The task is to find, among 15 crystals of four elements, one whose band gap is 5.122 eV within 0.200 eV. The band gap comes from SCAN calculations in VASP, run for one candidate at a time. All geometries come from an earlier relaxation with PBE.

The mean atomic mass is already known for every candidate and is listed below.

```
candidate   structure  mean atomic mass (u)
Hf2TaNbC4        P2/m                    85
LaScAl2O6         R32                    33
ScPb2SbO6       Fm-3m                    68
HfTiPb2O6        Amm2                    74
Ba2MgIrO6       Fm-3m                    59
Hf3TiC2N2        P4mm                    79
BaHfAl2O6        Imm2                    47
TiTaVC            R3m                    73
Co2PdPtGe2      P-6m2                    94
TaBiN2Cl2        Cmmm                    81
CaSc2Si2O8      P-3c1                    24
K4BiAsO5         Amm2                    47
LaSc2BiO6         R32                    53
HfTiPb2O6        Pmm2                    74
BaSrHf2O6      P4/mmm                    68
```

Earlier results for crystals of four elements show that those with a higher mean atomic mass mostly have a smaller band gap. That guides the choice of the next candidate.

Starting with Ba2MgIrO6, the calculated band gap is 0.000 eV. The result is below the target, so I moved to a crystal with a lower mean atomic mass, namely CaSc2Si2O8 at 24 u. It gives 5.164 eV. This is close enough to 5.122 eV, and the search ends here after two runs.